## Finding a match for a specified maximum zone-centre phonon frequency without LO shift among crystals of space group P3m1

To find a crystal among 13 crystals of space group P3m1 whose maximum zone-centre phonon frequency without LO shift equals 556.9 cm⁻¹ within 20.0 cm⁻¹, we calculated the maximum zone-centre phonon frequency without LO shift candidate by candidate using PET-OMat-S in UPET.

Earlier calculations provide the bulk modulus for each candidate, and these values are collected in the following table.

| candidate | bulk modulus (GPa) |
|---|---|
| MnCdTeSe | 53 |
| CuAg2Ir3 | 188 |
| CdCu3O4 | 116 |
| CuAg2Ru | 139 |
| TiNbN | 204 |
| Cu2Ag7Sn3 | 73 |
| Nb2CoCuSn2 | 127 |
| Zr2TaSiC2 | 185 |
| Zr2TiMoN4 | 249 |
| InAg2Au | 68 |
| CoAgAu4Sn6 | 69 |
| Ge2Pb3C | 42 |
| ZrHf2C2N | 236 |

The choice of candidates was guided by earlier results for crystals of space group P3m1, in which a higher bulk modulus mostly goes together with a higher maximum zone-centre phonon frequency without LO shift.

1. We began with ZrHf2C2N, for which the calculation yields 630.2 cm⁻¹.
2. The value exceeds the target, and we therefore selected CuAg2Ir3, whose bulk modulus of 188 GPa is lower. Its calculation gives 215.2 cm⁻¹.
3. The value falls short of the target, and we therefore selected TiNbN, whose bulk modulus of 204 GPa is higher. Its calculation gives 550.9 cm⁻¹.

With agreement within the tolerance, this crystal is the one sought, found after three runs.